Which of 12 crystals of space group C222 reaches a maximum instantaneous d-shell moment of 3.414 μB, within 0.050 μB? Candidates are calculated one after another with PBEsol+DMFT in w2dynamics 1.1.5 on the bands of Quantum ESPRESSO 7.5. Geometries come from an earlier relaxation with r2SCAN. The calculations assume a paramagnet at 600 K. For each candidate, the maximum lasting d-shell moment is available from earlier calculations. The values are as follows.

| candidate | max. lasting moment of a d shell (μB) |
|---|---|
| Ti2MoSi4Ge2 | 0.087 |
| TaV2Ge6 | 0.310 |
| Ti3VO8 | 0.946 |
| TiTa2Si6 | 0.052 |
| Ti2TaSi6 | 0.085 |
| V2Zn5In | 3.133 |
| Ti2VSi4Ge2 | 0.133 |
| Ti2NbSi4Ge2 | 0.066 |
| TaNb2Ge6 | 0.083 |
| V2Zn5Pt | 2.309 |
| Ti2WSi6 | 0.075 |
| Ti2TaSi4Ge2 | 0.054 |

The choice is guided by earlier results for crystals of space group C222: where the maximum lasting d-shell moment is larger, the maximum instantaneous d-shell moment is mostly larger as well.

The first candidate is Ti2TaSi6, with a maximum instantaneous d-shell moment of 1.631 μB. To raise the value, V2Zn5In (maximum lasting d-shell moment 3.133 μB, so larger) is tried: 3.444 μB. The result lies within the tolerance, so the search stops at this crystal.